Here we search 12 crystals of three elements for a minimum direct gap of 6.7 eV, to within 0.3 eV. Each candidate is calculated in turn with r2SCAN, using GPAW 26.7.0. Here is the formation energy for each candidate, taken from earlier calculations.

| candidate | formation energy (eV/atom) |
|---|---|
| K2SnCl6 (Fm-3m) | −1.719 |
| BaSrF4 (P4/nmm) | −4.171 |
| GaIn3Se4 (I-42m) | −0.574 |
| Ga5InSb6 (P3m1) | −0.232 |
| BaIF (P4/nmm) | −3.266 |
| Sr2AsF (P4/mmm) | −2.381 |
| CaTiO3 (Imma) | −3.414 |
| Cu2HgCl4 (I-42m) | −0.651 |
| NaGaSe2 (R-3m) | −0.885 |
| K5LiSe3 (P-62m) | −1.182 |
| CdPbSe2 (I4/mcm) | −0.570 |
| SiGeO4 (P-6m2) | −2.230 |

Previous results for crystals of three elements point to a simple pattern. Where the formation energy is higher, the minimum direct gap is mostly smaller, and the search follows that.

We start with K5LiSe3. Its minimum direct gap comes out at 1.9 eV.

Below target. Next is CaTiO3, chosen for its lower formation energy (−3.414 eV/atom), and it gives 2.7 eV.

The result is below the target. Moving to a lower formation energy, we try BaSrF4 (−4.171 eV/atom), which gives 7.4 eV.

The results so far, together with the search rule, narrow the wanted formation energy to between −4.171 eV/atom and −3.414 eV/atom. Unfortunately, no candidate left to try falls there, so the search ends here. The closest value we saw was 7.4 eV, for BaSrF4.